### Pressure as a control parameter for the band gap of AlBN2 (P-3m1)

For AlBN2 (P-3m1), the pressure required to bring the band gap to 2.12 eV, within 0.04 eV, was established by a series of PBE+D3(BJ) calculations with VASP 6.6.1. No runs are possible at settings other than 0, 1.5, 3, 4.5 and 6 GPa.

A first run at 1.5 GPa gave 1.84 eV. The value was too low. To establish the direction of the change, a further run was carried out at 3 GPa, which gave 1.66 eV. A straight line through the last two runs reaches the target at about -0.8 GPa. The nearest available setting, 0 GPa, gave 2.10 eV. Agreement within the tolerance was thereby reached after three runs, and the search was ended.